### Screening crystals that contain nitrogen by band gap

Here the question is which of 10 crystals that contain nitrogen has a band gap of 2.02 eV, within 0.08 eV. To answer it, I calculate the band gap with rVV10 in VASP 6.6.1, one crystal at a time. Before these calculations, I relaxed the crystal structures with PBEsol. I do not need to calculate the mean atomic mass. It is known for all candidates and listed here.

```
candidate,mean atomic mass (u)
Ga2InN3 (Imm2),49.4
TaN (P-62m),97.5
ZrMo5N6 (C2/m),54.6
ZrHfV2N4 (P4/mmm),53.5
AlGaIn2N4 (I-4),47.8
Ge3N4 (I-43d),39.1
Li2SnN2 (P-3m1),32.1
Zr3HfTiN5 (Cm),57.0
AlIn2AsN2 (Pm),59.9
AlGa2N3 (Imm2),34.7
```

I choose the next candidate using a trend from earlier results: in crystals that contain nitrogen, a higher mean atomic mass mostly comes with a smaller band gap. I begin the search with ZrHfV2N4 and obtain a band gap of 0.00 eV. The result lies below the target. Next I take Li2SnN2, with a lower mean atomic mass of 32.1 u, and obtain 2.04 eV. This candidate is the one I wanted, found after two runs.